# Searching films with (100) faces that contain carbon for a target surface energy

Among 9 films with (100) faces that contain carbon, we searched for one with a surface energy of 0.50 J/m², within 0.10 J/m², calculating the surface energy with PBE in VASP 6.6.1 for one candidate at a time. Earlier calculations had provided the mean nearest-neighbour distance for every candidate, as summarised in the following table.

| candidate | crystal structure | film | mean nearest-neighbour distance (Å) |
|---|---|---|---|
| LiC(100) | Immm | 10.9 Å | 1.7180 |
| ZrTa5C6(100) | C2/m | 14.4 Å | 2.1962 |
| NaLiC2(100) | Imm2 | 8.1 Å | 1.8189 |
| Ti2Mo2CN(100) | Imm2 | 6.3 Å | 2.0244 |
| Ti6CN5(100) | C2/m | 9.0 Å | 2.0592 |
| Ti3CN2(100) | P2_1/m | 10.5 Å | 2.0189 |
| LuNi2B2C(100) | I4/mmm | 6.9 Å | 1.8272 |
| Na4ZrCO6(100) | C2 | 4.7 Å | 1.8310 |
| Hf3CN2(100) | C2/m | 9.7 Å | 2.2109 |

The selection relied on a trend observed earlier for films with (100) faces that contain carbon: where the mean nearest-neighbour distance was larger, the surface energy was mostly higher as well.

The search started with Hf3CN2(100) and obtained 3.40 J/m². The result exceeded the target, so a candidate with a smaller mean nearest-neighbour distance was calculated next. For LuNi2B2C(100), with 1.8272 Å, the result was 2.23 J/m². Since the value exceeded the target, the next candidate was chosen with a smaller mean nearest-neighbour distance. The calculation for LiC(100) (1.7180 Å) yielded 0.47 J/m². This crystal was therefore identified as the one sought, and the search ended after three runs.